This section searches 8 crystals of space group I-4 that contain sulfur for a minimum optical phonon frequency of 81 cm⁻¹ within 1 cm⁻¹, calculating one candidate at a time with PET-MAD-S 1.6+D3(BJ) in UPET. The table below gives the known mean atomic mass of every candidate.

| candidate | mean atomic mass (u) |
|---|---|
| HfTiS4 | 59 |
| InAsS4 | 53 |
| ZnAlInS4 | 48 |
| ZnAlBiS4 | 61 |
| ZnAlBS4 | 33 |
| TiSnS4 | 49 |
| AlGaAg2S4 | 55 |
| GaAsS4 | 45 |

For crystals of space group I-4 that contain sulfur, previous calculations indicate that the minimum optical phonon frequency is mostly lower where the mean atomic mass is higher. The candidates are selected on this basis.

1. For GaAsS4, the first candidate, the calculation gives 100 cm⁻¹.
2. The value lies above the target. Choosing a higher mean atomic mass, the next candidate is InAsS4 at 53 u, giving 81 cm⁻¹.

This is the crystal that was looked for, and the search stops here.